For Ga4Sb2AsP (Pm), we looked for the strain along [100] under uniaxial stress at which the density was 5.059 g/cm³, give or take 0.004 g/cm³. We ran SevenNet-l3i5 in SevenNet at one setting after another. We could only run calculations at -2.4, -1.2, 0, +1.2 and +2.4 %, so we limited the search to these settings.

Our first run was at 0 %. It gave 5.103 g/cm³. At this point the value was too high. We knew that stretching a crystal usually lowers its density, so we chose +1.2 % as the next setting, on the side that this pointed to. It gave 5.082 g/cm³. A linear estimate from the last two runs put the target near +2.5 %. We used +2.4 %, the closest setting we could take, and obtained 5.062 g/cm³. That result fell within the tolerance of the target, and we ended the search after three runs.